## Pressure of ZnS (zinc blende) as a function of uniaxial strain along z

Goal: find the uniaxial strain along z at which the pressure of ZnS (zinc blende) reaches 2.10 GPa, within 0.10 GPa. Calculations with r2SCAN in the unnamed plane-wave code are used to answer this. Only -3, -2.5, -2, -1.5, -1 and −0.5 % are available as settings for the runs.

At −1.5 %, the first calculation returns 1.22 GPa.

Because stretching a crystal lowers the pressure in it, a value that is too low means stepping toward −2.5 %. Result: 2.08 GPa.

This meets the tolerance. Search finished.